The aim here is to find the biaxial strain in the (001) plane at which HfSiSn2O8 (Pmmm) has a mean nearest-neighbour distance of 1.9579 Å, give or take 0.0030 Å, using calculations with SevenNet-0 in SevenNet. Any answer has to come from a short list, since runs are available at -2, -1, 0, +1 and +2 % and nowhere in between.

Starting at 0 %, we obtain 1.9697 Å. So far the value is too high. Since stretching a crystal usually moves its atoms apart, the next setting to try is -2 %, which gives 1.9436 Å. A straight line through the last two runs reaches the target at about -0.9 %. The nearest available setting is -1 %, which gives 1.9566 Å. This falls within the tolerance of the target, and the search ends after three runs.